## The formation energy of crystals that contain hafnium: picking a crystal that meets a target

Here is a search problem. Which of these 13 crystals that contain hafnium has a formation energy of −3.0639 eV/atom to within 0.1000 eV/atom? We answer it with VASP 6.6.1 at the PBEsol level, one candidate after another.

The table below lists the volume per atom of each candidate, known from earlier calculations.

```
candidate          volume per atom (Å³)
MgHfN2 (I-42d)                     13.9
HfV2Si3 (Cmmm)                     14.1
HfTiZnPd (P4mm)                    16.3
ZrHfGeO6 (P3m1)                    10.2
ZrHfTa2S8 (P422)                   19.1
HfAl2SnO6 (R3)                     10.6
HfCoNiSi2 (Cccm)                   13.1
HfSnSe2S2 (C2)                     29.1
ZrHf3O8 (R-3m)                     10.6
HfSiC2 (Pm)                        11.5
HfIn2CdO6 (P-6m2)                  13.8
MgHfAl2O6 (Imm2)                    9.5
ZrHf2N4 (spinel)                   13.1
```

For crystals that contain hafnium, earlier results show the volume per atom and the formation energy mostly rising together, so a larger volume per atom suggests a higher formation energy. That guides our choice.

As a first try we take HfAl2SnO6. The calculated formation energy is −2.7427 eV/atom. That's above the target. Next is MgHfAl2O6, whose volume per atom is smaller at 9.5 Å³, and it gives −3.1226 eV/atom. So this crystal is the one we were looking for.